Finding the biaxial strain in the plane normal to [111] that gives InSb (zinc blende) a chosen pressure

The task here is to find the biaxial strain in the plane normal to [111] that brings the pressure of InSb (zinc blende) to 1.1 GPa, with a tolerance of 0.1 GPa. The answer comes from calculations with r2SCAN using the unnamed plane-wave code. Calculations are available only at the following settings: -2.5, -2.08, -1.67, -1.25 and −0.42 %.

A first run at −2.5 % yields 1.7 GPa. The value so far is too high. Since stretching a crystal lowers the pressure in it, the next setting should lie on the side this indicates, so we try −2.08 %. It gives 1.4 GPa. Taking the last two runs and joining them with a straight line, we expect the target at roughly −1.66 %. The closest available setting, −1.67 %, gives 1.1 GPa. That is close enough to 1.1 GPa, and the search stops after three runs.